**A target band gap among crystals of two elements**

Using RPBE in the unnamed plane-wave code, we calculate the band gap of 10 crystals of two elements one by one until a value of 2.12 eV, within 0.20 eV, turns up.

The mean atomic mass of each candidate is already known and listed below:

```
candidate            mean atomic mass (u)
Ag2O (Pn-3m)                         77.2
InN (zinc blende)                    64.4
BeO (wurtzite)                       12.5
MgO (rock salt)                      20.2
CdTe (zinc blende)                  120.0
GaSb (zinc blende)                   95.7
Na2S (antifluorite)                  26.0
TaS2 (CdI2 type)                     81.7
Ga2O3 (R-3c)                         37.5
Be2C (antifluorite)                  10.0
```

Among crystals of two elements, a higher mean atomic mass has mostly gone with a smaller band gap in earlier results, and this guides which candidate we try.

Candidate one: CdTe. Result: 0.60 eV.

The result is below the target, which points to a crystal with a lower mean atomic mass. For GaSb, with a mean atomic mass of 95.7 u, the value obtained is 0.00 eV.

With GaSb, the value moved the wrong way despite the guide, which shows that the mean atomic mass does not decide everything. We carry on. Because the result is too low, InN is calculated next. Its mean atomic mass of 64.4 u is lower, and it yields 0.00 eV.

That's too low, so next is a crystal with a lower mean atomic mass: Ga2O3, at 37.5 u. It gives 2.25 eV.

That matches the target within the tolerance. This crystal is the one we were looking for.